Search over share of Te replaced by Se for a target formation energy in ZnCd3Te3S (Amm2)

At which share of Te replaced by Se does ZnCd3Te3S (Amm2) reach a formation energy of −0.39 eV/atom, to within 0.01 eV/atom? This is settled by PBEsol calculations run in GPAW. Available settings for the runs: 0, 33.3, 66.7 and 100 %, and no others.

First run at 33.3 %: −0.43 eV/atom.

Below target so far. To find out which way to go, the next run is at 0 % and gives −0.39 eV/atom.

Close enough to −0.39 eV/atom. Done after two runs.